We want the biaxial strain in the (010) plane that brings the mean nearest-neighbour distance of WMo3Se8 (Imm2) to 2.5239 Å, allowing 0.0008 Å either way. Calculations with PBE+D3(BJ) in VASP settle this. The workflow supports runs at -0.8, 0, +0.8 and +1.6 % and at no other settings.

The first run, at 0 %, gives 2.5294 Å.

The value so far is too high. Since stretching a crystal usually moves its atoms apart, the next setting to try is -0.8 %, which gave 2.5244 Å.

This is close enough to the target of 2.5239 Å, and the search ends after two runs.